I ask which of 9 crystals that contain scandium has a shear modulus of 79.83 GPa, within 2.00 GPa, and calculate the shear modulus one candidate at a time with MACE-MPA-0 in MACE.

For each candidate, earlier calculations provide the volume per atom, which I list below.

```json
[
  {"candidate": "LuScO3 (R-3c)", "volume per atom (Å³)": 13.502},
  {"candidate": "Sc3GaN (Pm-3m)", "volume per atom (Å³)": 16.814},
  {"candidate": "Y2ScCu3O6 (C2/m)", "volume per atom (Å³)": 14.943},
  {"candidate": "Sc4AlInN6 (Cm)", "volume per atom (Å³)": 11.230},
  {"candidate": "Sc3Ga2N5 (C2/m)", "volume per atom (Å³)": 10.762},
  {"candidate": "Sc2Ga4FeGe2 (I4/mmm)", "volume per atom (Å³)": 17.483},
  {"candidate": "LaSc2GaO6 (R3)", "volume per atom (Å³)": 12.328},
  {"candidate": "YbScSi2 (Amm2)", "volume per atom (Å³)": 20.249},
  {"candidate": "ScAl2Ga4InN8 (I-4m2)", "volume per atom (Å³)": 12.233}
]
```

Since earlier results for crystals that contain scandium mostly pair a larger volume per atom with a lower shear modulus, I use the volume per atom to pick which candidate to try.

The first candidate is LaSc2GaO6, for which I obtain 62.12 GPa. Too low. A crystal with a smaller volume per atom comes next, namely Sc3Ga2N5 at 10.762 Å³, which gives 105.30 GPa. The last two results, joined by a straight line, place the target at a volume per atom of roughly 11.686 Å³. I take Sc4AlInN6, whose volume per atom of 11.230 Å³ is closest, and obtain 135.19 GPa. Sc4AlInN6 does not follow the rule of thumb, indicating that factors other than the volume per atom also count. Since the value is too high, the next candidate should have a larger volume per atom. I take ScAl2Ga4InN8 (12.233 Å³), which yields 80.99 GPa. I therefore take this crystal as the one I was looking for, since its result meets the target within the tolerance. In total I made four runs.